To find which of 9 crystals of space group P1 has an effective hole mass of 2.82 mₑ within 0.07 mₑ, candidates are calculated singly with PBE in VASP. Geometries were taken from a prior relaxation with PBEsol.

The table lists the band gap of each candidate from earlier calculations.

<table>
<tr><th>candidate</th><th>band gap (eV)</th></tr>
<tr><td>Al3GaIn2N6</td><td>2.02</td></tr>
<tr><td>AlGaIn4As4P2</td><td>0.43</td></tr>
<tr><td>Ge2Sn2TeSeS2</td><td>0.34</td></tr>
<tr><td>HfSiCO6</td><td>4.77</td></tr>
<tr><td>AlGa3In2N6</td><td>1.38</td></tr>
<tr><td>Ti2SiGeN4O2</td><td>2.49</td></tr>
<tr><td>YSc2AlN4</td><td>0.41</td></tr>
<tr><td>ZrHf2Si3N8</td><td>2.69</td></tr>
<tr><td>ScInSiGeO7</td><td>3.43</td></tr>
</table>

Earlier data on crystals of space group P1 show that the effective hole mass is mostly larger where the band gap is larger. This holds for crystals of space group P1 and directs the search.

1. Ti2SiGeN4O2 comes first and gives an effective hole mass of 1.81 mₑ.
2. With the value too low, the next candidate is HfSiCO6, with a larger band gap (4.77 eV). It yields 2.80 mₑ.

The crystal matches the target of 2.82 mₑ. The search ends after two runs.